Among 8 crystals of space group R3m, which one has a maximum zone-centre phonon frequency without LO shift of 1342.0 cm⁻¹, to within 20.0 cm⁻¹? Candidates are calculated one after the other with optB86b-vdW in VASP. For all candidates, the volume per atom has already been calculated. The values are collected below.

```
candidate  volume per atom (Å³)
GeS                       20.27
In2TeSe                   32.67
BN                         8.81
Al2TeSe                   28.07
WS2                       17.98
ZnHgSe2                   26.33
Al2CS                     15.50
Si3Ge                     20.91
```

Previous calculations on crystals of space group R3m show a tendency for the maximum zone-centre phonon frequency without LO shift to be lower when the volume per atom is larger. This tendency informs the choice of the next candidate. Si3Ge is taken as the first candidate. The calculated maximum zone-centre phonon frequency without LO shift is 487.5 cm⁻¹. The value lies below the target. The search therefore moves to BN, whose volume per atom of 8.81 Å³ is smaller, and obtains 1341.2 cm⁻¹. This crystal is therefore the one sought, and the search ends after two runs.